## Choosing the share of Ta replaced by Nb for a set volume per atom in TaB (rock salt)

Wanted is the share of Ta replaced by Nb at which the volume per atom of TaB (rock salt) comes to 12.195 Å³, give or take 0.008 Å³. The answer comes from calculations with r2SCAN in GPAW. The available settings are limited to 0, 25, 50, 75 and 100 %.

The first run, at 0 %, gives 12.059 Å³. At the extreme setting of the first run, the value is too low. This leaves settings on one side only. The search moves to 25 %. It gives 12.095 Å³. A straight line through the last two runs reaches the target near 94 %. The nearest available setting is 100 %, which gives 12.215 Å³. The target lies somewhere between the runs at 25 % and 100 %. Next comes a run at 75 %, which gives 12.173 Å³. No setting meets the target. The target 12.195 Å³ falls between the results for 75 % and 100 %, which are neighbours. Both miss the tolerance. The nearer one is 100 %, at 12.215 Å³. Linear interpolation gives about 88 %.